The aim is to find, among 8 crystals of space group P-43m that contain arsenic, one whose density is 5.495 g/cm³ within 0.090 g/cm³. Candidates are done one at a time, with PET-MAD-S 1.6+D3(BJ) in UPET.

Known beforehand is the mean atomic mass of every candidate:

| candidate | mean atomic mass (u) |
|---|---|
| Al4AsP3 | 34 |
| Ga3InAs4 | 78 |
| In4Sb3As | 112 |
| Al4SbAs3 | 57 |
| GaAl3As4 | 56 |
| Al4As3P | 45 |
| In4SbAs3 | 101 |
| GaIn3As4 | 89 |

For crystals of space group P-43m that contain arsenic, earlier results link mean atomic mass and density. A higher mean atomic mass usually comes with a higher density. The next candidate is chosen on this basis.

GaAl3As4 goes first and gives 4.145 g/cm³.

That is too low. The next candidate has a higher mean atomic mass. It is Ga3InAs4, at 78 u, and it gives 5.436 g/cm³.

This crystal is the one sought. No further candidates need checking.